## Candidates with a given electron affinity from films with (11-20) faces

Using PBEsol in GPAW 26.7.0, the electron affinity is calculated candidate by candidate until one of the 15 films with (11-20) faces comes within 0.070 eV of 3.497 eV. Earlier calculations give the band gap for every candidate, as listed here.

```
candidate,crystal structure,film,band gap (eV)
GaInP2(11-20),R3m,8.0 Å,1.31
CaZnCdSb2(11-20),P3m1,9.1 Å,0.71
AlN(11-20),wurtzite,9.3 Å,3.03
Na3YCl6(11-20),R-3,3.5 Å,4.52
AlGaInSb3(11-20),P3m1,4.4 Å,1.15
ZrSiC2(11-20),P6_3mc,6.7 Å,0.83
MgCdTeS(11-20),R3m,4.3 Å,2.54
SrCdF4(11-20),R-3m,7.9 Å,4.01
AlBBiAs(11-20),R3m,7.9 Å,0.43
SiGe4Sn(11-20),P3m1,"6.1 Å, H-capped",1.19
AlInSbAs(11-20),R3m,3.9 Å,0.94
SiGe5C2(11-20),P3m1,9.0 Å,0.17
TiSi3C4(11-20),P3m1,7.8 Å,0.74
Al2GaSb3(11-20),P3m1,8.7 Å,0.63
ZnGeAsP(11-20),R3m,7.8 Å,0.36
```

For films with (11-20) faces, earlier results suggest that the electron affinity is mostly smaller where the band gap is larger. Candidates are chosen with this in mind.

A first calculation for ZnGeAsP(11-20) yields an electron affinity of 4.721 eV.

Too high. The search turns to MgCdTeS(11-20), whose band gap of 2.54 eV is larger, and finds 3.489 eV.

The search ends here, since this crystal meets the target of 3.497 eV.